I looked among 17 films that contain germanium for a work function of 4.115 eV, within 0.030 eV. The work function was calculated for one candidate after another, with PBEsol in GPAW.

Earlier calculations give the mean nearest-neighbour distance of all candidates, as listed below.

```
candidate        crystal structure                     film  mean nearest-neighbour distance (Å)
WSiGe(010)                      Cm                    4.6 Å                               2.5282
ZrGe(100)                     Pnma                    3.5 Å                               2.6479
ZrTiSi3Ge(100)                  C2                    8.7 Å                               2.5333
VGe2(0001)                  P6_222                    4.4 Å                               2.5014
BaGe5(110)                    Imma                    8.4 Å                               2.6846
Si4GeC(100)                   Imm2                    7.2 Å                               2.1383
MgMn2InGe2(100)                  –   8 Å, In at the surface                               2.5523
NiPtSiGe(010)               P2_1/m                    7.0 Å                               2.3040
Pd2SiGe(100)                  P2_1                   14.8 Å                               2.4695
TiGe2(001)                       –  11 Å, Ti at the surface                               2.6130
TiVSi2Ge2(100)                  C2                    6.3 Å                               2.5093
Si2GeSnC2(010)                  Cm                    5.1 Å                               1.9858
PtIrGe2(100)                Pmn2_1                    3.7 Å                               2.4644
LaPd2Ge2(100)               I4/mmm                    6.5 Å                               2.5983
CoGe(100)                     C2/m                   11.4 Å                               2.3467
NiRuSiGe(001)                 P2_1                    4.6 Å                               2.3422
Si2Ge5C(11-20)                P3m1                    5.6 Å                               2.2362
```

For films that contain germanium, earlier results indicate that a larger mean nearest-neighbour distance mostly goes with a smaller value of work function, and I chose the candidates with this in mind.

1. My first calculation was for LaPd2Ge2(100). The result is 3.975 eV.
2. Too low, so I looked for a smaller mean nearest-neighbour distance and took ZrTiSi3Ge(100) (2.5333 Å). The result is 4.095 eV.

So this is the crystal that the search was meant to find, reached after two runs.